Which of 14 crystals of space group I-42m has a minimum direct gap of 1.327 eV, within 0.100 eV? We calculated the minimum direct gap with LAK in VASP 6.6.1, one candidate at a time. The crystal structures had been relaxed beforehand with r2SCAN.

Below, the candidates are listed with their known mean atomic mass.

```
candidate   mean atomic mass (u)
BaHfAl2O6                  46.58
SrTiAl2O6                  28.54
Li2GePbS4                  52.74
BaTiAl2O6                  33.52
K3AsS4                     40.06
KLaZr2O6                   45.64
Cu2ZnSnSe4                 78.38
GaAg2BiS4                  77.84
BaZrAl2O6                  37.85
HfAl2PbO6                  53.56
GaInAg2S4                  66.07
ZrCdCu2Se4                 80.83
GaIn3Se4                   91.26
ZrZnCu2Se4                 74.95
```

Earlier results for crystals of space group I-42m show that those with a higher mean atomic mass mostly have a smaller minimum direct gap. We used this to guide the choice.

1. For ZrZnCu2Se4, the first candidate, the minimum direct gap is 1.075 eV.
2. The result falls short of the target. HfAl2PbO6, with its lower mean atomic mass of 53.56 u, gives 3.799 eV.
3. The value is too high. The next candidate, GaInAg2S4, has a higher mean atomic mass of 66.07 u and gives 1.229 eV.

This is the crystal that was sought.